Looking through crystals that contain zinc for a given maximum zone-centre phonon frequency without LO shift

Among 13 crystals that contain zinc, which one has a maximum zone-centre phonon frequency without LO shift of 313.02 cm⁻¹ to within 6.00 cm⁻¹? We calculate the maximum zone-centre phonon frequency without LO shift with rev-vdW-DF2 in CP2K 2026.2, taking one candidate at a time. Before the search begins, the mean atomic mass is known for all candidates. The values are listed below.

| candidate | mean atomic mass (u) |
|---|---|
| ZnHgS2 (P3m1) | 83 |
| CdZnS2 (P-4m2) | 60 |
| ZnPb3Se3S (R3m) | 119 |
| ZnCdSe2 (P3m1) | 84 |
| Zn4Se3S (P-43m) | 66 |
| ZnCd3S4 (P3m1) | 66 |
| ZnCdSe2 (P-4m2) | 84 |
| Sr2ZnP2 (I4/mmm) | 61 |
| HgZnTe2 (R3m) | 130 |
| ZnPt3 (Cu3Au type) | 163 |
| Zn2AlAuTe4 (I-42m) | 108 |
| ZnAg3 (Cu3Au type) | 97 |
| ZnSnAsP (Pmm2) | 72 |

To guide the choice, we rely on earlier results for crystals that contain zinc: in these, a higher mean atomic mass is mostly found together with a lower maximum zone-centre phonon frequency without LO shift.

1. The first candidate is ZnPb3Se3S. Its maximum zone-centre phonon frequency without LO shift is 289.59 cm⁻¹.
2. This is too low, so the next candidate should have a lower mean atomic mass. We take Zn2AlAuTe4, with a mean atomic mass of 108 u, and obtain 295.18 cm⁻¹.
3. A straight line through the last two results puts the target at a mean atomic mass of about 73 u. Of the candidates left, ZnSnAsP comes nearest, at 72 u, and it gives 301.42 cm⁻¹.
4. Too low. Following the rule of thumb, we move to a lower mean atomic mass and calculate ZnCd3S4 (66 u), which gives 315.05 cm⁻¹.

This crystal therefore meets the target of 313.02 cm⁻¹ within the tolerance, and the search ends after four runs.